We screened 9 crystals that contain tin for a transverse speed of sound of 2.14 km/s, within 0.10 km/s, by calculating one candidate at a time with MACE-MPA-0 in MACE.

The mean nearest-neighbour distance of each candidate, known from earlier calculations, is listed below.

```
candidate	structure	mean nearest-neighbour distance (Å)
Cu3Ag3Sn2	P-6m2	2.812
Ge3Sn	P-4m2	2.537
SnPb5Se2S4	Cmmm	2.993
Li8SiSnO8	Amm2	1.879
Mg4SiSnO8	C2/m	1.919
GeSn2N4	P2_1/m	1.932
ZnCu2SnO4	P-3m1	1.911
Ga2Ni3Sn2	Cm	2.504
RbKSnI6	Pc	3.092
```

Previous results on crystals that contain tin showed the mean nearest-neighbour distance and the transverse speed of sound mostly moving in opposite directions, those with a larger mean nearest-neighbour distance having a lower transverse speed of sound. This guided the search.

First, 2.32 km/s was obtained for ZnCu2SnO4. This result was too high, so a crystal with a larger mean nearest-neighbour distance was taken next: GeSn2N4, with 1.932 Å, gave 2.49 km/s. The value for GeSn2N4 did not follow the rule of thumb and lay further from the target. The mean nearest-neighbour distance alone thus did not decide the outcome, and the search proceeded. Since the value exceeded the target, the next candidate was chosen with a larger mean nearest-neighbour distance. The calculation for Ga2Ni3Sn2 (2.504 Å) yielded 2.19 km/s. The result met the target of 2.14 km/s within the tolerance, and this crystal was taken as the one sought.